Among 12 crystals that contain arsenic, we are looking for one whose Young's modulus is 91.73 GPa, to within 7.00 GPa. Each candidate is calculated in turn with PET-OMat-S in UPET.

Earlier calculations provide the mean nearest-neighbour distance of every candidate, as listed here.

```
candidate          mean nearest-neighbour distance (Å)
B8SbAsP6 (Amm2)                                  1.986
Zn2GeSnAs4 (Ama2)                                2.488
NiAgAsI (R3m)                                    2.594
Al2InAsP2 (I-4m2)                                2.443
Cd2Ge2As3P (C2)                                  2.471
Ga4In2As3P3 (P1)                                 2.448
Ga7As3P4 (R3m)                                   2.405
Al4As3P (P3m1)                                   2.443
Al2BAsN4 (Pm)                                    1.765
B7Sb2As2P3 (R3m)                                 2.045
Al5AsP3N (Imm2)                                  2.273
Al2InSb2As (Imm2)                                2.590
```

When choosing among crystals that contain arsenic, it helps that a larger mean nearest-neighbour distance has mostly gone with a lower Young's modulus in earlier results for such crystals. We let this guide the search.

The search opens with Al4As3P, whose calculated Young's modulus is 103.39 GPa. The result is above the target. We therefore move to a larger mean nearest-neighbour distance and try Cd2Ge2As3P (2.471 Å), which gives 70.96 GPa. Too low. The next candidate should have a smaller mean nearest-neighbour distance, so we pick Ga4In2As3P3, with 2.448 Å, and get 90.43 GPa. This is the crystal that meets the target, found after three runs.